Among 14 crystals of space group Pmn2_1, one with a density of 7.346 g/cm³, within 0.400 g/cm³, was sought. Each candidate was calculated in turn with PET-MAD-S 1.6 in UPET.

The mean atomic mass was available for all candidates before the search and is shown in the following table.

```
candidate  mean atomic mass (u)
ZrHfSi2                    81.5
FeAsCl                     55.4
GaAlP2                     39.7
GaInAsP                    72.6
Ga2AsP                     61.3
TaVO5                      44.6
AlCuS2                     38.7
NiPtSi2                    77.5
CoPtW2P2                  113.9
Al2NiPt                    76.9
Cd2TeSe                   107.8
Hf3MoN4                    85.9
PdIrSi2                    88.7
InBAsP                     57.9
```

Earlier results for crystals of space group Pmn2_1 showed that those with a higher mean atomic mass mostly had a higher density. This guided the choice of candidates. The first candidate was GaAlP2, with a density of 3.223 g/cm³. This was too low, so a crystal with a higher mean atomic mass came next: NiPtSi2, with a mean atomic mass of 77.5 u. It gave 9.463 g/cm³. From the last two results, a straight line pointed to a mean atomic mass of about 64.7 u. The remaining crystal closest to this was Ga2AsP, with 61.3 u. Its result was 4.744 g/cm³. A linear estimate from the last two results placed the target near a mean atomic mass of 70.2 u. The closest remaining candidate was GaInAsP, at 72.6 u, which gave 4.976 g/cm³. The value fell short of the target, so the search moved to a higher mean atomic mass, taking Al2NiPt (76.9 u). It gave 9.285 g/cm³. The search ended without a match. Based on the results obtained and the rule that guided the search, the wanted crystal was expected to have a mean atomic mass between 72.6 u and 76.9 u, but none of the untried candidates fell in that range. The closest result was that of Al2NiPt, at 9.285 g/cm³.